A target mean nearest-neighbour distance among crystals of space group C2/m

Let's find which of 11 crystals of space group C2/m reaches a mean nearest-neighbour distance of 2.5030 Å, within 0.0200 Å. The mean nearest-neighbour distance of each candidate comes from PET-OMat-S in UPET, one at a time. The table gives the mean atomic mass for each candidate, which we have already.

| candidate | mean atomic mass (u) |
|---|---|
| Al8Ge3C3 | 33.6 |
| Ge3Sn | 84.1 |
| Co3NiPd2O6 | 45.4 |
| HfV3C4 | 47.4 |
| Na3In2CoO6 | 37.8 |
| TaNbC2 | 74.5 |
| HfTi2N3 | 52.7 |
| Si3Pb2 | 99.7 |
| VW2Si6 | 65.2 |
| YAl5N6 | 25.7 |
| Ti3TaMn4 | 68.0 |

Among crystals of space group C2/m, a higher mean atomic mass has mostly gone with a larger mean nearest-neighbour distance in earlier results, so we can use the mean atomic mass as a guide.

Let's begin with Co3NiPd2O6. Its mean nearest-neighbour distance is 1.9249 Å.

The value is below the target, so we move to Si3Pb2, with its higher mean atomic mass of 99.7 u. It gives 2.5030 Å.

So this crystal is the match, and the search ends after two runs.